Finding the thickness of a film with (11-20) faces at which the work function of TaNb2P3 (P-6m2) is 4.046 eV, within 0.010 eV, took several PBE calculations in the unnamed code, which I describe below. I should add that I can only run the calculations at 5, 6.7, 8.3 and 10 Å and at nothing in between.

The first setting was 8.3 Å, with a result of 4.087 eV. The value was too high. A single run says nothing about the direction, so the second run went to 5 Å, where the result was 4.382 eV.

Since the last step made things worse, I went to 10 Å on the other side instead, where the result was 4.050 eV. Since this lies within the tolerance, the search was complete after three runs.

For reference, the table below lists every run from above in the order it was done.

```
thickness (Å)  work function (eV)
8.3                         4.087
5                           4.382
10                          4.050
```